Here we search 9 crystals that contain platinum for a formation energy of -0.76 eV/atom, to within 0.02 eV/atom. Each candidate is calculated in turn with PBE+D3(BJ), using GPAW 26.7.0.

Earlier calculations already give the mean nearest-neighbour distance of each candidate:

| candidate | structure | mean nearest-neighbour distance (Å) |
|---|---|---|
| ZrPt4Se10 | P-3m1 | 2.56 |
| NbPtTe4 | P2/m | 2.73 |
| PtSnSe4 | P-3m1 | 2.63 |
| HfPt2Se6 | P-3m1 | 2.57 |
| PtSnSeS3 | Pm | 2.45 |
| Pt3Te3Se2S | P3m1 | 2.59 |
| HfPtS4 | P2/m | 2.45 |
| HfPtSe2S2 | C2/m | 2.49 |
| HfPtSe2S2 | P-3m1 | 2.53 |

The choice is guided by a trend seen earlier for crystals that contain platinum: those with a larger mean nearest-neighbour distance tend to have a higher formation energy.

First up is PtSnSe4, which gives -0.36 eV/atom. The result is above the target. Moving to a smaller mean nearest-neighbour distance, we try HfPtSe2S2 (P-3m1) (2.53 Å), which gives -0.88 eV/atom. By a straight line through the two latest points, the target corresponds to a mean nearest-neighbour distance of about 2.55 Å. We pick ZrPt4Se10, at 2.56 Å, and get -0.56 eV/atom. The results so far, together with the search rule, narrow the wanted mean nearest-neighbour distance to between 2.53 Å and 2.56 Å. Unfortunately, no candidate left to try falls there, so the search ends here. The closest value we saw was -0.88 eV/atom, for HfPtSe2S2 (P-3m1).